Among 11 crystals that contain lutetium, we look for a mean nearest-neighbour distance of 2.26 Å within 0.04 Å, running PW91 calculations in SIESTA for one candidate at a time. Each candidate comes with a known mean atomic mass, listed below.

| candidate | structure | mean atomic mass (u) |
|---|---|---|
| LiLuO2 | I4_1/amd | 53 |
| LuPdGe | P6_3mc | 118 |
| Lu2YAlO6 | R32 | 56 |
| LuAuGe | P6_3mc | 148 |
| Lu2YScO6 | R32 | 58 |
| LuTaO4 | P2_1 | 70 |
| LuSc2BiO6 | R32 | 57 |
| Lu2MgAl | Heusler | 100 |
| LuIn3 | Cu3Au type | 130 |
| Lu2O3 | C2/m | 80 |
| LuNbO4 | P2_1 | 55 |

Earlier results for crystals that contain lutetium show that those with a higher mean atomic mass mostly have a larger mean nearest-neighbour distance, and this guides the choice.

The first candidate is LuTaO4, and its mean nearest-neighbour distance comes out at 2.04 Å.

We are below the target and move to a higher mean atomic mass: Lu2O3, at 80 u, yields 2.20 Å.

To bring the value up, we take Lu2MgAl, a crystal with a higher mean atomic mass of 100 u. The result is 3.11 Å.

This report ends the search with no match. The results and the search rule narrow the mean atomic mass of the wanted crystal to a range from 80 u to 100 u. The candidates we have not yet tried all lie outside that range. Of the results we have, Lu2O3's 2.20 Å comes closest.